### Which of the crystals that contain oxygen has the wanted minimum direct gap

The question was which of 8 crystals that contain oxygen had a minimum direct gap of 2.79 eV, within 0.10 eV. We calculated the minimum direct gap one candidate at a time, with OFR2 in VASP 6.6.1. We did not relax the structures here. That had been done earlier with r2SCAN.

The table below lists the known mean atomic mass of each candidate.

| candidate | structure | mean atomic mass (u) |
|---|---|---|
| Ca2LaTaO6 | C2/m | 49.60 |
| GaSbO4 | C2/m | 42.58 |
| VGaO4 | C2/m | 30.78 |
| MgZn2O3 | P3m1 | 33.84 |
| Ge4PbO9 | C2 | 45.84 |
| NbGaO4 | C2/m | 37.77 |
| TaGaO4 | C2/m | 52.44 |
| RbReO4 | I4_1/a | 55.95 |

We relied on a trend seen in crystals that contain oxygen. Where the mean atomic mass was higher, the minimum direct gap was mostly larger too. The next candidate was picked on that basis.

1. The search began with RbReO4, which gave 4.32 eV.
2. Too high. The next candidate needed a lower mean atomic mass. Ge4PbO9 had 45.84 u and gave 3.95 eV.
3. This was too high. We picked MgZn2O3, with a lower mean atomic mass of 33.84 u. The result was 1.18 eV.
4. A linear estimate placed the target at a mean atomic mass of about 40.81 u. Among the remaining crystals, GaSbO4 was closest at 42.58 u. It came out at 1.64 eV.

The search ended without a match. The results so far and the search rule put the wanted mean atomic mass between 42.58 u and 45.84 u. No untried candidate lay in that range. The closest result was that of GaSbO4, at 1.64 eV.